The question is at which pressure the mean nearest-neighbour distance of Na2La2Ti3O10 (I4/mmm) reaches 2.002 Å, within 0.002 Å. I answer it with PET-OMat-S calculations in UPET 0.3.1. I can run the calculation at 0, 2, 4 and 8 GPa and at no other setting.

At 0 GPa the result is 2.021 Å.

Status: the value is too high. From physics, pressure usually brings the atoms closer together. I therefore ran 4 GPa next, which returned 2.002 Å.

This is close enough to the target of 2.002 Å, and the search ends after two runs.